Which strain along [001] under uniaxial stress brings the density of Sc2Al2InN5 (I4/mmm) to 5.11 g/cm³, within 0.01 g/cm³? Calculations with MACE-MPA-0+D3(BJ) in MACE can answer this. Runs are possible at -2, -1, 0, +1 and +2 % and at no other settings.

At 0 %, the calculation gives 5.17 g/cm³.

At this point the result is too high. It is known that stretching a crystal usually lowers its density, so the search moves to +2 %. This gives 5.11 g/cm³. With the result inside the tolerance, the search stops at this point.